A search was made among 11 films that contain gallium for an ionisation energy of 6.223 eV, within 0.060 eV, with each candidate calculated in turn using PBEsol in VASP.

Values of the mean nearest-neighbour distance for each candidate were available from earlier calculations and are listed in the following table.

| candidate | crystal structure | film | mean nearest-neighbour distance (Å) |
|---|---|---|---|
| Ga2BiAs(110) | – | 9 Å, As at the surface | 2.556 |
| ScAl2GaO6(10-10) | P-3m1 | 8.2 Å | 1.861 |
| GaN(110) | zinc blende | 4.8 Å | 1.872 |
| Ga4InP5(010) | Cm | 7.8 Å | 2.349 |
| Al2Ga2InAs5(100) | I-4m2 | 4.1 Å | 2.423 |
| Ga2InBiSb2(11-20) | P3m1 | 4.5 Å | 2.665 |
| CsGaSe3(010) | P2_1/c | 19.2 Å | 2.629 |
| Ga3As2P(11-20) | P3m1 | 3.9 Å | 2.347 |
| GaIn2Sb3(100) | I-4m2 | 4.5 Å | 2.710 |
| Ga5InN6(10-10) | P31m | 14.6 Å | 1.929 |
| GaSbP6(11-20) | R3m | 7.3 Å | 2.282 |

Earlier results for films that contain gallium showed that those with a larger mean nearest-neighbour distance mostly had a lower ionisation energy, and this guided the choice of candidates.

1. The first candidate was Ga2InBiSb2(11-20), whose ionisation energy came out as 4.692 eV.
2. As the value fell short of the target, the next candidate was ScAl2GaO6(10-10), whose mean nearest-neighbour distance was smaller at 1.861 Å. The result was 6.232 eV.

The target was met by ScAl2GaO6(10-10), with a value of 6.232 eV, after two runs.